Crystals of space group Fm-3m: picking one by its band gap

Which of these 11 crystals of space group Fm-3m has a band gap of 2.84 eV, within 0.20 eV? We find out by running r2SCAN+SOC in the unnamed plane-wave code on one candidate at a time. The table gives the mean atomic mass of each candidate, which we know from the start:

| candidate | mean atomic mass (u) |
|---|---|
| Cs2SnBr6 | 95.99 |
| AsF3 | 32.98 |
| Ca6PbBiN2 | 68.47 |
| Cu3Pt | 96.43 |
| Ba2ZrSnO6 | 58.06 |
| BaCaTi2O6 | 36.91 |
| Cu3Sn | 77.34 |
| Cs2YAgBr6 | 94.20 |
| BiF3 | 66.49 |
| TiSnPb2O6 | 67.70 |
| CuPt7 | 178.64 |

Here the mean atomic mass helps us. For crystals of space group Fm-3m, earlier results show that a higher mean atomic mass mostly means a smaller band gap, so we pick candidates accordingly. We start with Cu3Pt, and its band gap comes out at 0.00 eV. The result is below the target, so we go for a lower mean atomic mass. With AsF3, at 32.98 u, we get 2.74 eV. Here we find it: this is the crystal we are after.